IrSb3 (Im-3): the strain along [111] under uniaxial stress required for a prescribed volume per atom

To determine at which strain along [111] under uniaxial stress the volume per atom of IrSb3 (Im-3) comes to 24.629 Å³ (within 0.010 Å³), we performed a series of AM05 calculations with VASP 6.6.1. Runs can be carried out only at -2.4, -1.6, -0.8 and 0 %, with no intermediate settings.

We began at 0 %, which yields 24.879 Å³. It is known that stretching a crystal usually gives it more volume. As the value reached so far is too high, the search moves to the side this points to, where -0.8 % gives 24.792 Å³. The linear estimate based on the last two runs is about -2.30 %, and the closest setting that can be used, -2.4 %, gives 24.626 Å³. This value is within the tolerance, so the search ends after three runs.